## Which biaxial strain in the (110) plane sets the maximum atomic spin moment of Fe (I4/mmm) to a given value

Target: maximum atomic spin moment of Fe (I4/mmm) equal to 2.451 μB within 0.008 μB, varying biaxial strain in the (110) plane. Method r2SCAN, code Quantum ESPRESSO 7.5. The input structures are PBE-relaxed. Only -3.6, -2.4, -1.2 and 0 % can be run, and nothing in between.

I began at 0 % and got 2.539 μB. Result of the first run is too high, and it was taken at the outermost setting. The search therefore continues on the only side left, with -1.2 %, giving 2.510 μB. The last two runs, joined by a straight line, reach the target at roughly -3.6 %. At -3.6 %, the nearest possible setting, the result is 2.432 μB. The target lies between the results at -3.6 % and -1.2 %, so next is -2.4 %: 2.474 μB. Neither -3.6 % nor -2.4 % gets within the tolerance, although the two are neighbours and their results enclose 2.451 μB. Closest: -3.6 % (2.432 μB). If the value varied linearly between them, the target would be reached at about -3.1 %.